For NiPt3Si2Ge2 (Pm), the strain along [001] under uniaxial stress giving a volume per atom of 15.29 Å³ within 0.01 Å³ is located with PET-OMat-S calculations in UPET. The accessible settings are limited to -2.4, -1.2, 0, +1.2 and +2.4 %.

At +2.4 %, the first run yields 15.47 Å³. The value so far is too high. Since stretching a crystal usually gives it more volume, the next setting is +1.2 %, which gives 15.41 Å³.

From a straight line through the last two results, the target lies at about -1.2 %. We run at -1.2 %, the nearest setting available, and obtain 15.29 Å³. The target of 15.29 Å³ is thus met within tolerance, after three runs.

The table below gives every run in chronological order.

| strain (%) | volume per atom (Å³) |
|---|---|
| 2.4 | 15.47 |
| 1.2 | 15.41 |
| -1.2 | 15.29 |